The question is simple to state: what biaxial strain in the (001) plane gives PbZrO3 (Amm2) a minimum direct gap of 2.64 eV, to within 0.01 eV? Calculations with LDA in CP2K provide the answer. For the structures themselves I relied on a prior relaxation with PBE. I can only run the calculation at the following settings: -2.4, -1.2, 0, +1.2 and +2.4 %.

I start with a run at 0 % and obtain 2.71 eV. Since the result lies above the target and one run says nothing about the direction, I add a run at −1.2 %, which gives 2.74 eV. A straight line through the last two runs reaches the target at about +2.8 %. The nearest setting available is +2.4 %, which gives 2.64 eV. That meets the tolerance, and the search is complete.